## Finding the share of In replaced by Al that gives Y2Sc3In3N8 (Pmm2) the wanted band gap

The task is to find out at which share of In replaced by Al the band gap of Y2Sc3In3N8 (Pmm2) equals 0.46 eV, within 0.03 eV, using calculations with PBEsol in VASP. Keep in mind that the structures were first relaxed with PBE, and only then were the values calculated with another method. Only the settings 0, 33.3, 66.7 and 100 % can be used for the runs, so we have to pick from this list.

At 66.7 %, the first calculation gives 0.65 eV. We are above the target, and one run is not enough to know the direction. So the next run is at 100 %, and it gives 0.46 eV. We have hit the target of 0.46 eV closely enough, so no more runs are needed. In total the search took two runs.